Aim of this experiment: find the pressure that brings the lattice parameter a of GaCuO2 (R-3m) to 2.92 Å (tolerance 0.01 Å). Method: vdW-DF-cx, as implemented in SIESTA 5.4.2. The runs can only be carried out at the following settings: 0, 2.5, 5 and 10 GPa.

At 0 GPa, the first calculation gives 3.00 Å. Known from physics: pressure usually shortens the lattice parameters. With the current value too high, the search moves to 2.5 GPa and obtains 2.97 Å.

A straight line through the two latest points gives about 6.7 GPa. We run the nearest available setting, 5 GPa, and get 2.95 Å. A straight line through the last two runs reaches the target at about 8.8 GPa. The nearest available setting is 10 GPa, which gives 2.92 Å. This lies within the tolerance around the target of 2.92 Å, so the search ends after four runs.